**A step-by-step search among crystals that contain iron for a target maximum atomic spin moment**

Our task is to find a crystal. It should have a maximum atomic spin moment of 2.972 μB, within 0.050 μB. The candidates are 11 crystals that contain iron, and we calculate them one by one with r2SCAN in VASP.

Earlier calculations give the mean nearest-neighbour distance of each candidate. The table below lists these values.

```json
[
  {"candidate": "Hf2NbFeO8 (Cmm2)", "mean nearest-neighbour distance (Å)": 2.0010},
  {"candidate": "FeH2SO5 (C2/c)", "mean nearest-neighbour distance (Å)": 1.3748},
  {"candidate": "MnFe2Ni (P4mm)", "mean nearest-neighbour distance (Å)": 2.4771},
  {"candidate": "FeRuBi2O6 (Cm)", "mean nearest-neighbour distance (Å)": 2.0189},
  {"candidate": "Fe4Co3Ni (Cmmm)", "mean nearest-neighbour distance (Å)": 2.4546},
  {"candidate": "Fe3TeO6 (R3)", "mean nearest-neighbour distance (Å)": 1.9904},
  {"candidate": "Fe3RhN (Pm-3m)", "mean nearest-neighbour distance (Å)": 2.0801},
  {"candidate": "FeCoNi2 (P-3m1)", "mean nearest-neighbour distance (Å)": 2.4762},
  {"candidate": "Fe2TeS6 (P4_2/mnm)", "mean nearest-neighbour distance (Å)": 2.2780},
  {"candidate": "GaFe2Pt (F-43m)", "mean nearest-neighbour distance (Å)": 2.5812},
  {"candidate": "Fe2Ni (CdI2 type)", "mean nearest-neighbour distance (Å)": 2.5049}
]
```

Earlier work on crystals that contain iron gives us a hint. If the mean nearest-neighbour distance is larger, the maximum atomic spin moment is mostly smaller. We follow this hint when choosing.

1. We start with MnFe2Ni. The calculation gives 3.508 μB.
2. This result is too high. So we pick a crystal with a larger mean nearest-neighbour distance. We choose GaFe2Pt, whose mean nearest-neighbour distance is 2.5812 Å. It gives 2.991 μB.

So this crystal matches the target of 2.972 μB. We can stop the search now.